### A survey of crystals of space group P2_1/m that contain sulfur for a chosen formation energy

We seek, among 11 crystals of space group P2_1/m that contain sulfur, a crystal whose formation energy equals -0.580 eV/atom to within 0.040 eV/atom, calculating the formation energy of each candidate in turn with GPAW using PBEsol.

For all candidates the mean atomic mass is available in advance, as the following table shows.

```
candidate     mean atomic mass (u)
NaHS                          18.7
KHS                           24.1
AgBi2S3Br                    100.3
TiMoS3                        48.0
AgBiSeS                      107.0
MoSO6                         28.0
InBiS3                        84.0
RbHS                          39.5
SbSI                          93.6
CsLuSeS                      104.7
In2BiSbSe2S2                  97.8
```

For crystals of space group P2_1/m that contain sulfur, earlier results show that the mean atomic mass and the formation energy mostly rise together, with a higher mean atomic mass usually coinciding with a higher formation energy, and the search made use of this. Beginning with SbSI, one obtains a formation energy of -0.439 eV/atom. Because the last value is too high, InBiS3 is chosen next for its lower mean atomic mass of 84.0 u, yielding -0.494 eV/atom. The value lies above the target, which points to a candidate whose mean atomic mass is lower. For TiMoS3, with 48.0 u, the result is -1.211 eV/atom. Taken together, the results obtained so far and the rule that guided the search place the desired crystal at a mean atomic mass between 48.0 u and 84.0 u, yet none of the untried candidates falls within that window. The closest value came from InBiS3, at -0.494 eV/atom.